Calculations with PBEsol, performed in SIESTA 5.4.2, are used to locate the biaxial strain in the (001) plane at which Ti2TaMoSi4 (Pmm2) has a density of 6.844 g/cm³, within 0.007 g/cm³. Within this study, a crystal can be computed at -1.5, -0.75, 0, +0.75 and +1.5 % only.

A first calculation at +0.75 % yields 6.770 g/cm³.
It is well established that stretching a crystal usually lowers its density. As the current result was too low, the setting 0 % was the sensible next choice, and it returned 6.809 g/cm³.
On a linear estimate from the last two runs, the target lies near −0.67 %. The nearest setting on offer is −0.75 %, with a result of 6.847 g/cm³.
That meets the target: at −0.75 %, the value is 6.847 g/cm³, and the search ends after three runs.